Adjusting biaxial strain in the (001) plane to reach a target volume per atom for Ir5Ru3 (Amm2)

Using Quantum ESPRESSO with PBEsol, we determined which biaxial strain in the (001) plane brings the volume per atom of Ir5Ru3 (Amm2) to 13.58 Å³, allowing a deviation of 0.03 Å³. Runs are available at -1.2, 0, +1.2 and +2.4 % and at no other settings.

The initial setting of 0 % results in 13.78 Å³. The value obtained so far is too high. Since stretching a crystal usually gives it more volume, the next run was made at -1.2 %, which gives 13.57 Å³. This lies within the tolerance, and the search ends here.